The formation energy of crystals that contain bismuth and the search for a target value

The question is which of 9 crystals that contain bismuth reaches a formation energy of −2.242 eV/atom, with a tolerance of 0.090 eV/atom. PBEsol calculations in VASP test one candidate at a time. Earlier calculations give the volume per atom of each candidate, as listed below.

```
candidate	structure	volume per atom (Å³)
Zn3Bi2S2Cl8	C2/m	23.44
Li2AuBi	F-43m	18.71
Ag9AuBi2	Cmmm	18.64
Rb2AgBiCl6	Fm-3m	29.95
InTlBi2	P4/mmm	29.22
LiZr2BiO6	C2/m	14.09
TaBiO4	I4_1/amd	15.65
BiSb3Te4Se2	Cm	30.53
BiSb3Te5Se	Imm2	30.18
```

Within crystals that contain bismuth, volume per atom and formation energy mostly rise together in earlier results, with a larger volume per atom giving a higher formation energy. This guides which candidate comes next.

Calculated first, BiSb3Te5Se gives a formation energy of −0.024 eV/atom. Since the value is too high, LiZr2BiO6 follows, with its smaller volume per atom of 14.09 Å³. The result is −2.567 eV/atom. A straight line through the last two results puts the target at a volume per atom of about 16.15 Å³. Of those left, TaBiO4 comes nearest (15.65 Å³), and it gives −2.147 eV/atom. After three runs, the search ends without a match. The results and the search rule point to a volume per atom between 14.09 Å³ and 15.65 Å³, and none of the remaining untried candidates lies in that range. The closest was TaBiO4, with −2.147 eV/atom.